Using VASP with SCAN, we search for the share of Th replaced by Sc at which the lattice parameter a of ThAs (rock salt) equals 5.461 Å, allowing 0.030 Å. Runs can be performed at 0, 25, 50, 75 and 100 %, but not at any intermediate setting.

Starting at 25 %, we obtain 5.913 Å.

Too high so far. To see which way to move, we add a run at 0 %, giving 5.990 Å.

The result went the wrong way, so the next run is at 75 %. It gives 5.670 Å.

Not far enough yet. Continuing to 100 % gives 5.473 Å.

This is within the tolerance, so the search ends here after four runs.